**Selecting from crystals that contain tantalum by formation energy**

Target: a formation energy of -2.873 eV/atom, within 0.100 eV/atom, among 12 crystals that contain tantalum. Candidates are computed one by one using PBEsol in VASP.

Known values of the mean atomic mass for the candidates:

| candidate | mean atomic mass (u) |
|---|---|
| Ta4Nb2C2N (P1) | 105.29 |
| TaNbC2 (P2/m) | 74.47 |
| Ta3NbS10 (Pmm2) | 68.31 |
| TaAlCo (Cmmm) | 88.95 |
| Ta4As3P (C2) | 122.44 |
| Ta3NbAs2P2 (Cm) | 105.94 |
| BaSrTa2O6 (Amm2) | 68.28 |
| TaNbO5 (Pmmm) | 50.55 |
| Ta4WMoC6 (P3m1) | 89.64 |
| ZrTaN2 (P-3m1) | 75.05 |
| Cs2TaNbO6 (P4/mmm) | 63.57 |
| HfTi2TaO8 (C2/m) | 48.60 |

Earlier results show that, for crystals that contain tantalum, the formation energy is mostly higher when the mean atomic mass is higher. This guides which candidate comes next. We start with TaAlCo, which gives -0.204 eV/atom. Too high. Next is HfTi2TaO8, with the lower mean atomic mass of 48.60 u, giving -3.166 eV/atom. A linear estimate from the last two results points to a mean atomic mass near 52.59 u, so we take TaNbO5 (50.55 u), the nearest remaining, and get -2.824 eV/atom. This lies close enough to the target of -2.873 eV/atom, which makes this crystal the answer.